This section identifies which of 11 point defects in crystals that contain arsenic reaches a change in volume per atom of 0.82 % to within 0.20 %. Each candidate is calculated in turn with PBE in VASP. Values of distance to the site's neighbours for all candidates, known from earlier calculations, are collected in the table below.

| candidate | crystal structure | defect | mean distance to neighbours (Å) |
|---|---|---|---|
| TaNbAsP | Pmm2 | 25% Ti | 2.5541 |
| GaIn2As2P | Imm2 | Zn-doped, cell of 30 atoms | 2.4760 |
| Al6Sb3As2P | P3m1 | Si-doped, cell of 48 atoms | 2.4332 |
| SnAs | rock salt | Ge-doped, cell of 32 atoms | 2.8971 |
| Ga4In2As3P3 | P3m1 | Mg-doped, cell of 36 atoms | 2.5425 |
| Ga5Sb2As2P | Imm2 | 20% Pb | 2.9337 |
| AlIn3Sb3As | Pmmm | 5.56% Cd | 3.0830 |
| Nb6AsP5 | C2 | 8.33% Ti | 2.5411 |
| In4SbAsP2 | R3m | 25% Sn | 2.7169 |
| GaAs | zinc blende | Sb-doped, cell of 32 atoms | 2.6292 |
| Cu6As2P3Br3 | R3 | Pb-doped, cell of 28 atoms | 2.9723 |

Earlier results for point defects in crystals that contain arsenic link a larger distance to the site's neighbours to a larger change in volume per atom in most cases, and the candidates are chosen accordingly.

The first candidate is Si-doped Al6Sb3As2P, with a calculated change in volume per atom of −1.30 %. Being below the target, the result calls for a larger distance to the site's neighbours. The next candidate, Sb-doped GaAs at 2.6292 Å, gives 1.53 %. Linear estimation from the last two results points to a distance to the site's neighbours of about 2.5800 Å. We take TaNbAsP with 25% Ti, whose distance to the site's neighbours of 2.5541 Å is the closest available, and obtain −0.17 %. The results indicate that the wanted crystal should have a distance to the site's neighbours between 2.5541 Å and 2.6292 Å, in line with the rule used to select candidates. None of the candidates not yet computed lies in this range. The closest value obtained was 1.53 %, for Sb-doped GaAs, with 0.82 % as the target. The search comprised three runs in total.